Among 14 crystals of space group Cmmm, the target is a density of 5.427 g/cm³ to within 0.200 g/cm³. Calculations use PBE in GPAW and treat one candidate at a time. The mean atomic mass of each candidate, known beforehand, is listed here.

| candidate | mean atomic mass (u) |
|---|---|
| ZrSi3O8 | 25.3 |
| Co3RuSi8 | 41.9 |
| NbAlO4 | 30.6 |
| BaSrAl8 | 44.1 |
| AlCuH4 | 15.8 |
| HfSi2SnO8 | 40.1 |
| AgW3 | 164.8 |
| Ga4Te3S | 86.7 |
| FeGeH2 | 32.6 |
| Si2GeSnO8 | 31.3 |
| CuGe3Te4 | 99.0 |
| Nb2S5 | 49.4 |
| Hf3WO8 | 70.6 |
| HfTi3S8 | 48.2 |

For crystals of space group Cmmm, earlier results indicate that the density is mostly higher where the mean atomic mass is higher. The choice of candidates follows this trend.

For FeGeH2, the first candidate, the density comes out at 6.312 g/cm³. Above target, so the search moves to ZrSi3O8, with a lower mean atomic mass (25.3 u), and obtains 4.507 g/cm³. Since the value is below the target, the next candidate has a higher mean atomic mass: Si2GeSnO8 at 31.3 u, giving 5.432 g/cm³. The search therefore ends: this is the crystal sought.